# The biaxial strain in the (100) plane required for a chosen volume per atom in TiRu2Mo (P4/mmm)

In this exercise, the biaxial strain in the (100) plane is varied until the volume per atom of TiRu2Mo (P4/mmm) equals 14.50 Å³ within 0.03 Å³. The values are calculated with PBEsol using VASP. The search is restricted to the settings at which runs can be performed, namely -1.6, -0.8, 0, +0.8 and +1.6 %.

A first calculation at 0 % gives a value of 14.24 Å³. Because stretching a crystal usually gives it more volume, a result that is too low tells us on which side of the current setting to look. The next run uses +1.6 % and yields 14.52 Å³. This meets the target: at +1.6 % the value is 14.52 Å³, which agrees with 14.50 Å³ within the tolerance. In all, two runs were needed. By interpolation between the runs, a value of precisely 14.50 Å³ would be expected at about +1.486 %.